### The band gap of crystals that contain arsenic: locating a match

The task: find, among 13 crystals that contain arsenic, a crystal whose band gap equals 0.9 eV to within 0.1 eV. PBEsol0 calculations in VASP 6.6.1 handle one candidate at a time. A relaxation with r2SCAN provides the crystal structures used here. For each candidate, the mean atomic mass is already known:

```
candidate,structure,mean atomic mass (u)
AlGaSbAs,P3m1,73
GaInAs2,P3m1,84
AlGaAsP,P3m1,51
Al2GaSb2As,Imm2,74
Ga3In3As5P,Pmm2,80
TaAsO5,C2/c,48
AlIn2SbAs2,Cm,88
GaB2Sb2As,Imm2,68
Ga3AsP2,Imm2,58
AlGa2SbAs2,P3m1,73
GaIn4As5,Imm2,90
B2AsP,Cm,32
AlIn4As5,R3m,86
```

Earlier results for crystals that contain arsenic show that those with a higher mean atomic mass mostly have a smaller band gap. We use this to guide the choice. We start with GaInAs2, which gives 1.1 eV. Too high, so we turn to a higher mean atomic mass and pick AlIn4As5 (86 u). The result is 1.1 eV. The value lies above the target, so the next candidate has a higher mean atomic mass: AlIn2SbAs2 at 88 u, giving 1.3 eV. The result for AlIn2SbAs2 moves away from the target, against the rule of thumb, so the mean atomic mass is not all that counts. The search continues. Since the value is too high, we choose GaIn4As5, with a higher mean atomic mass of 90 u, and obtain 0.9 eV. That matches the target 0.9 eV within the tolerance, and the search stops at this crystal after four runs.